On the biaxial strain in the (001) plane required for a given minimum direct gap of AlGaIn2P4 (P-4m2)

I searched for the biaxial strain in the (001) plane that gives AlGaIn2P4 (P-4m2) a minimum direct gap of 1.73 eV, accepting a deviation of 0.01 eV. All runs used r2SCAN with VASP. Calculations can only be run at the following settings: -1, -0.5, 0, +0.5 and +1 %.

At 0 %, the calculation gives 1.75 eV. That is too high, and a single run does not show which way to go, so the next run was at +0.5 %. It gave 1.73 eV. That is close enough to the target of 1.73 eV, and the search concludes after two runs.